We sought the share of Cl replaced by Br at which the band gap of RbCl (rock salt) reaches 4.89 eV, within 0.03 eV, using PBEsol calculations in Quantum ESPRESSO 7.5. Runs can be carried out only at 0, 25, 50, 75 and 100 %, with no intermediate settings.

At 50 %, the initial run returns 4.49 eV.

As the value falls short of the target and one run alone gives no indication of direction, we tried 25 % next and obtained 4.66 eV.

The value approaches the target but does not yet reach it. Going further, to 0 %, gives 4.90 eV.

After three runs, the setting 0 % yields 4.90 eV, which satisfies the target of 4.89 eV.

The following table gathers the complete set of runs from the preceding discussion, ordered as they were made.

```
share replaced (%)  band gap (eV)
50                           4.49
25                           4.66
0                            4.90
```